Our question: among 9 crystals of space group R-3m, which one has a band gap of 1.657 eV, to within 0.070 eV? Each candidate is calculated separately with PBE in VASP 6.6.1. Here is the formation energy for each candidate, as found in earlier calculations.

\begin{tabular}{lr}
\hline
candidate & formation energy (eV/atom) \\
\hline
AgAuHg6 & 0.09 \\
Rb4PdPtF12 & -2.15 \\
ZnPb & 0.18 \\
Sc3Al4InN8 & -1.19 \\
SnPb4Se3S2 & -0.53 \\
SrSnSe2 & -1.21 \\
Hf8C5 & -0.83 \\
TaW4 & -0.07 \\
BaNb2P2O11 & -2.67 \\
\hline
\end{tabular}

For crystals of space group R-3m, earlier results suggest that a higher formation energy usually goes with a smaller band gap. This helps us decide which candidate to try. Starting with AgAuHg6, we get a band gap of 0.000 eV. To bring the value up toward the target, we try Rb4PdPtF12, with a lower formation energy of -2.15 eV/atom. The result is 1.639 eV. This lies within the tolerance, so the search ends with this crystal.